This work finds, by PET-OMat-S calculations with UPET, the pressure for which the mean nearest-neighbour distance of Sr2ZnN2 (I4/mmm) equals 2.100 Å to within 0.004 Å. We considered exclusively the values 0, 5, 10 and 20 GPa.

The first run, at 10 GPa, gives 2.077 Å. Physical reasoning sets the next step: pressure usually brings the atoms closer together. As the value is too low, the search continues at 5 GPa and obtains 2.099 Å. This lies within the tolerance of the target, so the search ends after two runs.